Which of 14 crystals of space group Pnnm has a volume per atom of 16.47 Å³, within 0.50 Å³? I calculate the volume per atom candidate by candidate with LDA in VASP 6.6.1. The table lists the known mean atomic mass of each candidate.

<table>
<tr><th>candidate</th><th>mean atomic mass (u)</th></tr>
<tr><td>FeHSe2</td><td>53.70</td></tr>
<tr><td>FeSe2</td><td>71.26</td></tr>
<tr><td>FeAs2</td><td>68.56</td></tr>
<tr><td>WMoN2</td><td>76.95</td></tr>
<tr><td>OsAs2</td><td>113.36</td></tr>
<tr><td>FeSb2</td><td>99.79</td></tr>
<tr><td>PtSi2</td><td>83.75</td></tr>
<tr><td>PtSn2</td><td>144.17</td></tr>
<tr><td>Hf2CN</td><td>95.75</td></tr>
<tr><td>In4Se3</td><td>99.46</td></tr>
<tr><td>OsP2</td><td>84.06</td></tr>
<tr><td>FeTe2</td><td>103.68</td></tr>
<tr><td>FeS2</td><td>39.99</td></tr>
<tr><td>Co2C</td><td>43.29</td></tr>
</table>

Among crystals of space group Pnnm, a higher mean atomic mass has mostly gone with a larger volume per atom in earlier results. I let this guide my choice. Run 1: FeSe2, with a volume per atom of 15.60 Å³. Too low. The next candidate has a higher mean atomic mass: WMoN2 (76.95 u). The result is 9.75 Å³. For WMoN2, the value went the wrong way, contrary to the rule of thumb, so the mean atomic mass does not decide everything. I go on. With the result below the target, I go to a higher mean atomic mass and calculate OsAs2 (113.36 u). It gives 16.70 Å³. With this crystal the target is met, and I end the search after three runs.